Which of 14 yttrium-doped crystals has a change in volume per atom of 2.27 %, within 0.10 %? The change in volume per atom is calculated with PET-MAD-S 1.6 in UPET 0.3.1, one candidate at a time.

The table below lists the distance to the site's neighbours for each candidate, taken from earlier calculations.

| candidate | crystal structure | defect | mean distance to neighbours (Å) |
|---|---|---|---|
| WN | WC type | Y-doped, cell of 36 atoms | 2.330 |
| Sc3GaInN5 | Cm | Y-doped, cell of 30 atoms | 2.321 |
| LaTe | rock salt | Y-doped, cell of 32 atoms | 3.134 |
| Sr6GaN5 | P6_3/mcm | Y-doped, cell of 24 atoms | 2.296 |
| ZrHfC | Pmn2_1 | Y-doped, cell of 24 atoms | 2.423 |
| MgZn2O3 | I-4m2 | Y-doped, −2.4% biaxial strain in the (001) plane, cell of 30 atoms | 2.126 |
| KLaSiS4 | P2_1/m | Y-doped, cell of 28 atoms | 2.805 |
| LaPd2Sb2 | P4/nmm | Y-doped, cell of 30 atoms | 3.572 |
| ThBiSe | P4/nmm | Y-doped, cell of 24 atoms | 3.247 |
| Au | fcc | Y-doped, cell of 27 atoms | 2.961 |
| ScIr2 | cubic Laves | Y-doped, cell of 24 atoms | 3.137 |
| Mg2Zn3CdO6 | Cm | Y-doped, cell of 36 atoms | 2.139 |
| BaPd2As2 | I4/mmm | Y-doped, cell of 25 atoms | 3.389 |
| ZrTiC2 | R-3m | Y-doped, cell of 28 atoms | 2.400 |

For yttrium-doped crystals, earlier results suggest that the change in volume per atom tends to be smaller when the distance to the site's neighbours is larger. We let this guide the search.

For the first candidate, Y-doped ZrHfC, we obtain a change in volume per atom of 2.08 %.

Too low. We therefore choose Y-doped WN, whose distance to the site's neighbours is smaller (2.330 Å), and find 2.18 %.

This is the crystal we were looking for, so the search ends after two runs.